# Locating a crystal with a given minimum direct gap among crystals of space group I-4m2

Using VASP 6.6.1 with PBE, we calculate the minimum direct gap of 12 crystals of space group I-4m2, one at a time, looking for a value of 1.84 eV within 0.09 eV.

Earlier calculations give the mean nearest-neighbour distance of each candidate, as listed in the table below.

```
candidate  mean nearest-neighbour distance (Å)
ScTaO4                                    2.01
GaTlF4                                    2.00
Mg3Te2S                                   2.66
YTaO4                                     2.03
LaAgSO                                    2.57
AlGa2P3                                   2.38
LaTaO4                                    2.05
LuNbSi2O8                                 1.72
ScNbO4                                    2.02
ZrHfTi2O8                                 1.86
Sc2AsPO8                                  1.73
Al2Ga3Sb5                                 2.69
```

For crystals of space group I-4m2, previous calculations suggest that as the mean nearest-neighbour distance rises, the minimum direct gap tends to fall. We choose the next candidate on that basis. The search begins with ZrHfTi2O8, for which the result is 3.39 eV. Since the value is too high, we try LaAgSO, whose mean nearest-neighbour distance is larger at 2.57 Å. The result is 1.65 eV. The last two results, joined by a straight line, point to a mean nearest-neighbour distance near 2.49 Å. We therefore try AlGa2P3 (2.38 Å), the nearest remaining candidate, and obtain 1.78 eV. That matches the target of 1.84 eV within the tolerance, and the search is complete after three runs.